For Mg2TiGeO6 (R3), which biaxial strain in the (0001) plane brings the minimum direct gap to 3.520 eV, within 0.007 eV? We calculate it with PBE, using SIESTA 5.4.2. The crystal structures were relaxed beforehand with LDA, a different method from the one used here. Any run has to use one of -3, -2, -1 and 0 %. Settings in between are not available.

At 0 % the result is 3.429 eV. The first run used a setting at the end of the range. Its result was too low. Only settings on one side remain. The next run uses −2 %. It gives 3.522 eV. This is close enough to 3.520 eV, within the tolerance. The search ends after two runs. Exactly 3.520 eV lies, by interpolation, at about −1.96 %.